**Biaxial strain in the (001) plane required for a given density of VGaC2 (Cm)**

Calculations with PBEsol in the unnamed plane-wave code are used to find the biaxial strain in the (001) plane that gives VGaC2 (Cm) a density of 4.93 g/cm³, with a tolerance of 0.01 g/cm³. Runs are available at 0, +1.5, +3 and +4.5 % and at no intermediate or further settings.

The first calculation is done at 0 % and gives 5.08 g/cm³.

The result so far is too high. Since stretching a crystal usually lowers its density, the next run used +3 %, which gave 4.93 g/cm³.

This meets the target: at +3 %, the value is 4.93 g/cm³.